We look for the pressure at which WMo3Se2S6 (Cm) has a band gap of 0.78 eV, within 0.01 eV. The runs use TASK in GPAW. Before these calculations, the structures were relaxed with r2SCAN+D3(BJ). The calculations are restricted to the settings 0, 1.5, 3 and 6 GPa.

The first run, at 0 GPa, gives 1.05 eV. The first run, made at the end of the available range, gave too high a value. This leaves the settings on one side only. Of these, 1.5 GPa is next, and it yields 0.99 eV.

A straight line through the last two runs reaches the target at about 6.7 GPa. The nearest available setting is 6 GPa, which gives 0.78 eV. The result lies within the tolerance, and the search stops here, after three runs.